**Looking through films that contain nitrogen for the right minimum direct gap**

Here the task was to find, among 9 films that contain nitrogen, a crystal with a minimum direct gap of 2.660 eV (tolerance 0.090 eV). We worked through them one by one with r2SCAN+D4 calculations in the unnamed code.

Earlier calculations had already given us the mean nearest-neighbour distance of all the candidates. They are listed here.

```
candidate      crystal structure    film  mean nearest-neighbour distance (Å)
In3P2N(11-20)               P3m1   3.9 Å                                2.276
Ga5AsP3N(100)               Imm2   7.5 Å                                2.215
Sr2NF(001)                 Fd-3m  13.2 Å                                2.554
Si3N4(0001)               P6_3/m   5.8 Å                                1.653
Zn2GaNO2(100)             Cmc2_1  14.4 Å                                1.908
Al2BN3(100)               Cmc2_1   4.5 Å                                1.679
CsCN(010)                   Amm2  17.2 Å                                1.865
Ga2PN(11-20)                P3m1   3.5 Å                                1.937
AlN(11-20)              wurtzite   7.8 Å                                1.832
```

Earlier results for films that contain nitrogen showed that those with a larger mean nearest-neighbour distance mostly had a smaller minimum direct gap. We used that to guide the choice.

First up was In3P2N(11-20). Its minimum direct gap was 1.978 eV.

The value was too low. Next came Ga5AsP3N(100), a crystal with a smaller mean nearest-neighbour distance (2.215 Å), and it gave 0.786 eV.

Against the rule, Ga5AsP3N(100) ended up further from the target, a reminder that mean nearest-neighbour distance was not everything. We carried on. To bring the value up, the next pick had a smaller mean nearest-neighbour distance. It was AlN(11-20), whose mean nearest-neighbour distance was 1.832 Å, and the result was 3.329 eV.

From the last two results, a straight line gave about 1.933 Å as the mean nearest-neighbour distance to aim for. Among the remaining crystals Ga2PN(11-20) was closest, at 1.937 Å, and it gave 2.645 eV.

This was the crystal we wanted, so we stopped there.